## Search among crystals that contain niobium by density

Among 10 crystals that contain niobium, the aim is a density of 4.0 g/cm³ within 0.2 g/cm³. Candidates are calculated one after another with PBE in Quantum ESPRESSO 7.5.

The mean atomic mass, already known, is listed for each candidate below.

| candidate | structure | mean atomic mass (u) |
|---|---|---|
| HfNb2CN2 | I4mm | 67.39 |
| Nb2AsPO10 | P-4m2 | 32.26 |
| Nb3Ga2Fe3C2 | P-4m2 | 60.97 |
| Ti3Nb2C2N3 | R3m | 39.55 |
| ZrTa2Nb2WN6 | P-6 | 75.57 |
| HfNb2CN2 | P-3m1 | 67.39 |
| Ta2Nb3N5 | R-3m | 71.07 |
| Sr4ZrHf2NbO12 | I4/mmm | 54.18 |
| AgNbO3 | R-3 | 49.75 |
| HfTa2NbCo6Ge2 | P3m1 | 94.35 |

For crystals that contain niobium, earlier results point to a trend: a higher mean atomic mass mostly comes with a higher density. The choice of candidates follows it.

For Sr4ZrHf2NbO12, the first candidate, the result is 6.4 g/cm³. The next candidate, Ti3Nb2C2N3, has a lower mean atomic mass (39.55 u), as the last result was too high. It gives 6.4 g/cm³. For Nb2AsPO10, chosen for its lower mean atomic mass of 32.26 u after a result that was too high, the calculation gives 4.1 g/cm³. With this crystal found, the search is complete after three runs.